At what strain along [001] under uniaxial stress does YAs (rock salt) arrive at a density of 5.73 g/cm³, give or take 0.01 g/cm³? The search below answers this with PBEsol calculations in GPAW. Because runs can only be performed at -2.25, -1.5, -0.75 and 0 %, the question comes down to choosing among these settings.

The first run, at -1.5 %, gives 5.81 g/cm³. It is known that stretching a crystal usually lowers its density. Since the value found so far is too high, the search shifts accordingly to -0.75 %, where the result is 5.77 g/cm³. A straight line through the last two runs reaches the target at about 0.00 %. The nearest available setting is 0 %, which gives 5.74 g/cm³. That falls inside the tolerance, which brings the search to a close.